I wanted the share of As replaced by N at which BAs (wurtzite) has a density of 3.5 g/cm³, to within 0.1 g/cm³. To find it, I ran GFN1-xTB in tblite 0.8.0. Runs are possible at 0, 33.3, 50, 83.3 and 100 % and at no other settings.

I began with 50 % and got 4.9 g/cm³.
That is too high, and one run does not show which way to go, so I tried 0 %. It gives 5.4 g/cm³.
This went the wrong way, and the next run is at 100 % instead, with 3.5 g/cm³.
That is close enough to 3.5 g/cm³, so I ended the search here.

Below is the full list of runs, in the same order as I carried them out.

```
share replaced (%)  density (g/cm³)
50                              4.9
0                               5.4
100                             3.5
```